**Crystals that contain mercury screened for a target transverse speed of sound**

Target: transverse speed of sound of 3.15 km/s, within 0.02 km/s, among 10 crystals that contain mercury. Method SevenNet-l3i5, program SevenNet 0.13.0, one candidate per run. Known mean atomic masses of the candidates:

```
candidate            mean atomic mass (u)
Cu2HgSiTe4 (Pmn2_1)                 108.3
Al2Hg3S6 (R3)                        77.1
ZnHgAsBr (P3m1)                     105.2
ZnCdHg2Te4 (I-42m)                  136.2
ZnHgTeSe (P3m1)                     118.1
Hg4SeS3 (P3m1)                      122.2
Ta5NbHgSn (Pmm2)                    164.6
ZnHgSeS (R3m)                        94.3
Ca3HgO4 (P4/mmm)                     48.1
Zn3HgTe3S (Pmm2)                    101.4
```

For crystals that contain mercury, a higher mean atomic mass has mostly been found together with a lower transverse speed of sound in earlier results. The next candidate was selected on this basis. ZnCdHg2Te4 is calculated first: 1.44 km/s. Since the result is too low, Al2Hg3S6 follows, its mean atomic mass being lower at 77.1 u. It gives 1.71 km/s. The value falls short of the target. A lower mean atomic mass is chosen, that of Ca3HgO4 (48.1 u), giving 3.15 km/s. With this result the search ends, since this crystal is the one being looked for.